For ZrCl4 (P2/c), which biaxial strain in the (010) plane brings the strain normal to the plane to -1.55 %, give or take 0.20 %? We find out by running PBE+D3(BJ) in GPAW 26.7.0. Keep in mind that the runs are limited to -2.4, -1.2, +1.2 and +2.4 %.

Our first calculation is at -1.2 %, and it gives 0.95 %. We are too high at the moment. Recall that a crystal that is stretched in a plane usually gets thinner across it. Following that, we try +1.2 % next, which gives -0.83 %.

A straight line through the last two runs reaches the target at about +2.2 %. The nearest available setting is +2.4 %, and it gives -1.58 %. This lands close enough to -1.55 %, and we stop.